**Adjusting strain along [001] under uniaxial stress to reach a chosen volume per atom in Mo2TeS3 (Cm)**

Which strain along [001] under uniaxial stress brings the volume per atom of Mo2TeS3 (Cm) to 19.32 Å³, within 0.02 Å³? Calculations with PBE+D3(BJ), done in GPAW, settle this. Calculations can be done at 0, +1, +2 and +3 % and at no other setting.

Run 1 is at 0 %. It gives 18.97 Å³.

The value so far is too low. Since stretching a crystal usually gives it more volume, the next setting is +2 %. It gives 19.21 Å³.

The last two runs define a straight line. It meets the target near +2.9 %. The closest setting is +3 %, which gives 19.32 Å³.

The result is close enough to the target. No further run is needed.